To find which of 17 crystals of space group Cmmm came to a mean nearest-neighbour distance of 2.49 Å, within 0.04 Å, candidates were calculated singly in the unnamed code with r2SCAN.

For all candidates, the mean atomic mass was known beforehand:

```
candidate   mean atomic mass (u)
Nb3Au                     118.92
TaRe                      183.58
Nb3Cu                      85.57
In3Sn                     115.79
CoIr2Sn3                  133.25
MoSeO6                     33.86
Ba2CaTi3O9                 40.16
Al4Ni3Cu                   43.44
Zn2NiH4                    27.64
Nb3Ag                      96.65
Si3GeO8                    23.74
V5Sn                       62.24
Ta2Ag                     156.59
AuBiF4                     80.32
VMoGe4                     72.90
TiTa4Al18W                 60.05
HfTi2N                     72.06
```

Earlier results for crystals of space group Cmmm showed that those with a higher mean atomic mass mostly had a larger mean nearest-neighbour distance, and this guided the choice of candidates.

TiTa4Al18W was calculated first. Its mean nearest-neighbour distance was 2.69 Å.

A candidate with a lower mean atomic mass was needed because the result was too high. Ba2CaTi3O9, with 40.16 u, gave 2.12 Å.

A candidate with a higher mean atomic mass was needed because the result was too low. Al4Ni3Cu, with 43.44 u, gave 2.49 Å.

This crystal matched the target of 2.49 Å, and the search was ended after three runs.